### Crystals of four elements: looking for a chosen effective hole mass

The aim is to find, among 15 crystals of four elements, one whose effective hole mass is 0.574 mₑ to within 0.050 mₑ. Each candidate is calculated in turn with PBEsol, using VASP 6.6.1.

For each candidate, the minimum direct gap from earlier calculations is as follows.

```
candidate     structure  minimum direct gap (eV)
Al8Sb4As3P           C2                    1.118
GaBTeO2              Cc                    1.129
Ga2InAs2P         I-4m2                    0.358
LaScB2Te6           R-3                    1.077
Hf2GeSnO8          Cmm2                    2.479
Ga2CdGeN4           I-4                    0.907
TaSi2BiO8         I-4m2                    1.643
Sc3Al3Ga2As8       Cmm2                    0.588
AlIn7AsP7            Pm                    0.581
Pb2CBr2O3        P4/mbm                    2.703
ZrTiPb2S6          Amm2                    0.934
Ba2Zr2N3F3        P-4m2                    1.717
Sc2GaInS6            Cm                    1.681
MgCd2Se2S        Cmc2_1                    1.372
Al3Ga2As4N        I-4m2                    0.398
```

For crystals of four elements, earlier calculations suggest that the minimum direct gap and the effective hole mass tend to rise together: a larger minimum direct gap mostly means a larger effective hole mass. That guides which candidate to try.

The search begins with Ga2CdGeN4. Its effective hole mass is 0.294 mₑ. Too low a value calls for a larger minimum direct gap. The candidate MgCd2Se2S, with 1.372 eV, is calculated next and gives 0.380 mₑ. Drawing a straight line through the last two points, the target should sit at a minimum direct gap near 2.421 eV. The closest remaining candidate is Hf2GeSnO8 at 2.479 eV, which gives 1.791 mₑ. A linear estimate based on the last two results gives a minimum direct gap of roughly 1.524 eV. Among those left, TaSi2BiO8 is closest at 1.643 eV. Its result is 0.564 mₑ. This is the crystal we were looking for, so the search stops here.